At what share of Ge replaced by Si does the formation energy of Ge3Sn (P3m1) come to 0.0563 eV/atom, within 0.0050 eV/atom? This is settled by calculations with r2SCAN in VASP. No settings other than 0, 16.7, 66.7, 83.3 and 100 % were accessible to the calculations.

The initial run at 66.7 % yields 0.1346 eV/atom.

This is too high, and a single run does not show which way to go, so a second run is made at 0 %. It gives 0.0593 eV/atom.

This lies within the tolerance, and the search ends after two runs.